## Matching a target density in GaInTe2 (I4/mcm) by varying the biaxial strain in the (110) plane

The task is set for GaInTe2 (I4/mcm). At which biaxial strain in the (110) plane does its density come to 6.00 g/cm³, within 0.01 g/cm³? Calculations with PET-MAD-S 1.6 in UPET 0.3.1 are used to answer this. No settings other than -2, -1, 0, +1 and +2 % can be used for the runs.

First, +1 % is tried. It gives 5.85 g/cm³. -1 % is chosen next. The reason is that the current value is too low and stretching a crystal usually lowers its density. The run at -1 % gives 6.00 g/cm³. The result is close enough to 6.00 g/cm³, and the search is complete.